### Which biaxial strain in the (100) plane gives TaCoIrRu (Pmmm) the wanted volume per atom

I looked for the biaxial strain in the (100) plane at which the volume per atom of TaCoIrRu (Pmmm) comes to 13.983 Å³, within 0.009 Å³, using PET-OMat-S in UPET. Runs are possible only at -1.5, -1, -0.5 and 0 %.

The first setting is 0 %. The result is 14.038 Å³.

The value so far is too high. Since stretching a crystal usually gives it more volume, the next run was -1 %, which gave 13.915 Å³.

A straight line through the last two runs reaches the target at about -0.45 %. The nearest available setting is -0.5 %, which gives 13.978 Å³.

The result is within the tolerance. The search is finished after three runs.